The question was at which biaxial strain in the (010) plane the mean nearest-neighbour distance of Mg6ZnCdO8 (P2/m) would reach 2.1174 Å, within 0.0005 Å, and we answered it with PBEsol calculations in Quantum ESPRESSO. Only the settings 0, +0.5, +1 and +1.5 % are admissible for the calculations.

The first run, at +1.5 %, gave 2.1241 Å.

Since stretching a crystal usually moves its atoms apart, and our value was too high, we went to +0.5 % next. It came out at 2.1174 Å. This was close enough to 2.1174 Å, so no further runs were needed.